Search for the biaxial strain in the (001) plane that gives PtRu3 (Imm2) a target density of states near the Fermi level

The question is at which biaxial strain in the (001) plane the density of states near the Fermi level of PtRu3 (Imm2) reaches 1.048 states/eV per atom, within 0.004 states/eV per atom. Calculations with r2SCAN in VASP 6.6.1 answer it. Only the settings 0, +0.75, +1.5 and +2.25 % are available for runs.

A first run at +1.5 % gives 1.101 states/eV per atom. This value is too high. One run does not show which way to go. A second run is therefore made at +0.75 %. It gives 1.074 states/eV per atom.

Drawing a straight line through the last two runs puts the target at about +0.03 %. The run is made at 0 %, as close as possible. It gives 1.049 states/eV per atom. This lies within the tolerance. The search ends after three runs.

All runs from this protocol are collected in the following table. They appear in the order of execution.

| strain (%) | DOS within 0.2 eV of the Fermi level (states/eV per atom) |
|---|---|
| 1.5 | 1.101 |
| 0.75 | 1.074 |
| 0 | 1.049 |